I wanted to find the biaxial strain in the (0001) plane at which the in-plane stress of Mo2Te2SeS (P3m1) reaches -3.335 GPa, within 0.400 GPa, using rev-vdW-DF2 calculations in VASP 6.6.1. Calculations can be carried out at -2, -1, +1 and +2 % and at no other setting.

At -1 %, the first result was -1.966 GPa. At this point the result is too high. I know that more stretching needs more tensile stress, so the next setting to try is -2 %. It gave -4.154 GPa. This search stops without a setting that meets the tolerance. The target of -3.335 GPa falls between the results of the adjacent settings -2 % and -1 %, and neither is close enough. The best available is -2 %, which gave -4.154 GPa. A linear estimate between them places the target at about -1.6 %.